For WMoTe2Se2 (Imm2) we are looking for the strain along [001] under uniaxial stress that gives a density of 8.69 g/cm³, with a tolerance of 0.01 g/cm³. The calculations use PBE+D3(BJ) in VASP. The settings we can run are 0, +1, +2 and +3 %, and those are the only ones available to us.

Starting at +1 %, we get 8.63 g/cm³. The result is too low. It helps to recall that stretching a crystal usually lowers its density. Following that, we try 0 %, which gives 8.69 g/cm³. So 0 % does it, with 8.69 g/cm³. We got there in two runs.